### Looking among crystals of four elements for one with a given mean nearest-neighbour distance

To find a crystal among 11 crystals of four elements with a mean nearest-neighbour distance of 1.992 Å (within 0.010 Å), I calculated candidates one at a time using PBE+U in SIESTA 5.4.2. For all candidates, the mean atomic mass is known beforehand:

| candidate | structure | mean atomic mass (u) |
|---|---|---|
| ZrHfTi2O8 | P2 | 41.12 |
| ZrHf2TiO8 | C222 | 52.01 |
| ScInCu2O4 | C2/m | 43.86 |
| Ba2TiPbO6 | P4mm | 62.57 |
| Ba3Ti2SnO9 | Cmmm | 51.36 |
| VMn2PO7 | Cm | 27.62 |
| Sr2HfTiO6 | P4/mmm | 49.76 |
| Ba2ZrTiO6 | P4mm | 50.97 |
| Ca2ZrTiO6 | C2/m | 31.52 |
| VZn2AsO7 | C2/m | 33.51 |
| HfTiPb2O6 | R3m | 73.68 |

To pick the next candidate, it helps that earlier results for crystals of four elements show the mean nearest-neighbour distance mostly rising with the mean atomic mass: a higher mean atomic mass tends to mean a larger mean nearest-neighbour distance.

For Sr2HfTiO6, the first candidate, the calculation gives 2.162 Å. To bring the value down, VZn2AsO7 is next, as its mean atomic mass is lower (33.51 u). The result is 1.807 Å. Based on a straight line through the previous two results, a mean atomic mass of about 41.98 u should do it. That makes ZrHfTi2O8 (41.12 u) the best choice left, and it gives 1.992 Å. It falls within the tolerance, so the crystal has been found.